In this exercise, the biaxial strain in the (001) plane is varied until the density of Sr2WO5 (Pnma) lies within 0.01 g/cm³ of 6.16 g/cm³. The density is calculated with MACE-MPA-0 in MACE. For this exercise, the available settings are limited to 0, +1, +2 and +3 %.

We start at 0 % and obtain 6.33 g/cm³. So far the result is too high, and it is known that stretching a crystal usually lowers its density. The search therefore continues with +1 % and obtains 6.24 g/cm³. From a linear estimate based on the last two runs, the target lies near +1.9 %. The closest setting we can use is +2 %, giving 6.16 g/cm³. This result lies within the tolerance, and the search ends here.